ScInN2 (R-3m): the biaxial strain in the (0001) plane needed for a target band gap

For ScInN2 (R-3m), the biaxial strain in the (0001) plane is sought that brings the band gap to 1.05 eV, within 0.01 eV, using PBEsol calculations in the unnamed plane-wave code. No setting other than -1, 0, +1 and +2 % can be run.

The search starts at +2 %, which gives 1.10 eV.

The opening run, at an extreme setting, gave too high a value. That leaves settings on a single side. Next is +1 %, with a result of 1.05 eV.

The result lies close enough to 1.05 eV, within the tolerance, and the search is complete.